The question is: what biaxial strain in the (110) plane brings the mean nearest-neighbour distance of NaLaTa2O6 (P4/mmm) to 2.155 Å, to within 0.001 Å? The calculations use PET-OMAD-S in UPET. The available settings are -2, -1, 0, +1 and +2 %. Values between them cannot be run.

We start at -1 %. The result is 2.144 Å.

At this point the result is too low. It is known that stretching a crystal usually moves its atoms apart. Applying this, the next setting is 0 %, and the run gives 2.155 Å.

This result is within the tolerance, and the search ends after two runs.